**Choice of a crystal with a prescribed electron affinity from films with (11-20) faces**

To find which of 10 films with (11-20) faces has an electron affinity of 5.0 eV within 0.1 eV, I calculated the candidates one by one using Quantum ESPRESSO at the PBEsol level. Earlier calculations give the band gap for every candidate, as shown below.

| candidate | crystal structure | film | band gap (eV) |
|---|---|---|---|
| Zn2SeS(11-20) | R3m | 3.9 Å | 2.639 |
| InCuTeS(11-20) | R3m | 8.4 Å | 0.169 |
| Si3Ge(11-20) | R3m | 5.8 Å, H-capped | 1.386 |
| AlGa2P3(11-20) | P3m1 | 3.9 Å | 1.901 |
| MgZn2P2(11-20) | P-3m1 | 3.9 Å | 1.444 |
| Zn2Cd3Se2S3(11-20) | R3m | 6.1 Å | 1.781 |
| YCoO3(11-20) | R-3c | 10.7 Å | 0.156 |
| MgGeN2(11-20) | R3m | 4.8 Å | 0.714 |
| ZnCdTe2(11-20) | R3m | 6.6 Å | 1.519 |
| Zn3Te2S(11-20) | P3m1 | 4.1 Å | 2.570 |

Among films with (11-20) faces, a larger band gap has mostly gone with a smaller electron affinity in earlier results. This guided the choice of candidates.

I began with Si3Ge(11-20), which gave 3.4 eV. The value was too low. InCuTeS(11-20) has a smaller band gap (0.169 eV) and gave 4.7 eV. This is too low, so I turned to a crystal with a smaller band gap: YCoO3(11-20), whose band gap is 0.156 eV. It gave 5.0 eV. That places the crystal within the tolerance, and the search among the candidates ended there.